Among 12 crystals of space group I-42m, one with a maximum zone-centre phonon frequency without LO shift of 446.7 cm⁻¹ within 20.0 cm⁻¹ is sought. Candidates are calculated one after the other with r2SCAN using the unnamed plane-wave code.

Values of the volume per atom, obtained in earlier calculations, are available for all candidates and are given below.

```
candidate,volume per atom (Å³)
BaNa2SiS4,24.620
Li2CdGeSe4,24.526
CdCu2GeTe4,28.658
Li2CdSiTe4,30.582
HfZnGa2N4,12.365
LiMg2InS4,22.784
MgAg2SnTe4,33.664
ScAl2BiO6,10.035
Zn2AlCuS4,18.961
Cu2AgPSe4,21.755
SrHfAl2O6,10.105
Mn2GaAgTe4,31.323
```

For crystals of space group I-42m, previous results suggest that the volume per atom and the maximum zone-centre phonon frequency without LO shift tend to move in opposite directions: those with a larger volume per atom mostly have a lower maximum zone-centre phonon frequency without LO shift. This serves as a guide in the present search.

As the first candidate, Li2CdGeSe4 is calculated, yielding a maximum zone-centre phonon frequency without LO shift of 356.5 cm⁻¹. Since the result falls short of the target, the next candidate is chosen with a smaller volume per atom. This is Cu2AgPSe4, with a volume per atom of 21.755 Å³, and its calculation yields 364.3 cm⁻¹. To raise the result, a candidate with a smaller volume per atom is selected, namely Zn2AlCuS4 (18.961 Å³). It yields 435.3 cm⁻¹. The deviation from the target lies within the tolerance. This crystal is accordingly the one sought, found after three runs.